We look for the biaxial strain in the (001) plane at which the density of BN (zinc blende) reaches 3.54 g/cm³ within 0.01 g/cm³, and answer this with PBE+D3(BJ) calculations in VASP. Calculations are possible at -0.5, 0, +0.5 and +1 % and at no intermediate or further settings.

Our first run uses 0 % and returns 3.51 g/cm³. So far the result is too low, and stretching a crystal usually lowers its density. The search therefore continues with -0.5 % and obtains 3.54 g/cm³. With this value inside the tolerance, no further run is needed.